Aim of this series: the strain along [001] under uniaxial stress giving SiO2 (I4_1/amd) a uniaxial stress of -5.89 GPa within 0.60 GPa, found from runs with PBEsol in VASP. We could run the calculations at -2, -1, +1 and +2 %, and at no other settings.

First run at -1 %: -2.93 GPa.

So far the result was too high. It is known that more stretching needs more tensile stress. On that basis -2 % was chosen next. It gave -5.97 GPa.

At -2 % the value was -5.97 GPa, close enough to -5.89 GPa. The search ended after two runs.

For exactly -5.89 GPa, interpolation between the runs gave a setting of about -1.97 %.